I look for the share of As replaced by Sb that gives ZnGaAsS (R3m) a lattice parameter a of 3.9705 Å, within 0.0100 Å. Method: r2SCAN+D3(BJ)-ATM, run in the unnamed plane-wave code. My choice is limited to 0, 33.3, 66.7 and 100 %.

Starting point 0 %. Result: 3.9072 Å. I started at one end of the available settings and the value was too low. Every remaining setting lies on one side. With 33.3 % the value is 3.9722 Å. This result is within the tolerance, so no further runs are needed. If interpolated between runs, 3.9705 Å falls at about 32.4 %.